The question addressed here is which of 14 crystals with the Heusler structure reaches a bulk modulus of 175.91 GPa, with a tolerance of 5.00 GPa. It is answered by calculating the bulk modulus with PET-MAD-S 1.6 in UPET, candidate by candidate. The following table lists the mean nearest-neighbour distance of the candidates, taken from previous calculations.

| candidate | mean nearest-neighbour distance (Å) |
|---|---|
| AlGaRh2 | 2.587 |
| LiInAg2 | 2.852 |
| NbWMo2 | 2.765 |
| TiTaMo2 | 2.775 |
| Cu2AgRh | 2.597 |
| Hf2AlCu | 2.838 |
| Sr2AuP | 3.248 |
| InCuAu2 | 2.802 |
| LiIn2Pt | 2.832 |
| TiTaNb2 | 2.854 |
| Al2CoRu | 2.521 |
| LiIn2Rh | 2.796 |
| TiTaRu2 | 2.706 |
| TaAlRu2 | 2.663 |

The search is guided by earlier results for crystals with the Heusler structure: in these, a larger mean nearest-neighbour distance is mostly accompanied by a lower bulk modulus.

1. The first candidate is NbWMo2, whose bulk modulus comes out as 181.74 GPa.
2. That is too high, so the next candidate has a larger mean nearest-neighbour distance: TiTaMo2, at 2.775 Å. It gives 173.17 GPa.

This is close enough to the target of 175.91 GPa, and the search concludes with this crystal after two runs.